### Biaxial strain in the (0001) plane needed for a chosen density in Si3Ge (P3m1)

This entry tracks a search for the biaxial strain in the (0001) plane that brings the density of Si3Ge (P3m1) to 3.190 g/cm³, within 0.008 g/cm³, using PET-OMat-S calculations in UPET 0.3.1. Calculations are available only at the following settings: -3, -2, -1 and 0 %.

The search begins at 0 %, which gives 3.080 g/cm³. The value so far is too low. Since stretching a crystal usually lowers its density, the next setting to try is -1 %, which gives 3.132 g/cm³. From the last two runs, a linear estimate places the target at about -2.1 %. At -2 %, the closest available setting, the result is 3.185 g/cm³. That is close enough to the target of 3.190 g/cm³, and the search ends.

All runs mentioned so far are collected in the following table, in the order they were carried out.

```
strain (%),density (g/cm³)
0,3.080
-1,3.132
-2,3.185
```